Selecting from crystals of space group P4/mmm that contain sulfur by maximum zone-centre phonon frequency without LO shift

We now ask which of 12 crystals of space group P4/mmm that contain sulfur has a maximum zone-centre phonon frequency without LO shift of 164.1 cm⁻¹, within 10.0 cm⁻¹, calculating the maximum zone-centre phonon frequency without LO shift for one candidate at a time with PET-OMAD-S in UPET 0.3.1. Each candidate's mean nearest-neighbour distance is already available from earlier calculations, and the table below sets these values out.

| candidate | mean nearest-neighbour distance (Å) |
|---|---|
| Mg3Ag2P2S | 2.63 |
| Pb4Se3S | 3.00 |
| SrHf2W2S6 | 2.50 |
| Hf2W2PbS6 | 2.50 |
| Hf2SN | 2.41 |
| WSO6 | 1.75 |
| Cd3SnS4 | 2.69 |
| YTi2S4I | 2.45 |
| Mg3Cu2P2S | 2.50 |
| Ga2TeS | 2.75 |
| Ge4Se3S | 2.72 |
| Sn4Se3S | 2.92 |

For crystals of space group P4/mmm that contain sulfur, earlier results suggest that the mean nearest-neighbour distance and the maximum zone-centre phonon frequency without LO shift tend to move in opposite directions: a larger mean nearest-neighbour distance mostly comes with a lower maximum zone-centre phonon frequency without LO shift. This helps us choose among the candidates.

1. Our first choice is Hf2W2PbS6, for which we obtain 388.6 cm⁻¹.
2. This is too high, so a crystal with a larger mean nearest-neighbour distance is chosen next: Sn4Se3S, with a mean nearest-neighbour distance of 2.92 Å. It gives 161.8 cm⁻¹.

This crystal thus meets the target of 164.1 cm⁻¹ within the tolerance, and the search is complete after two runs.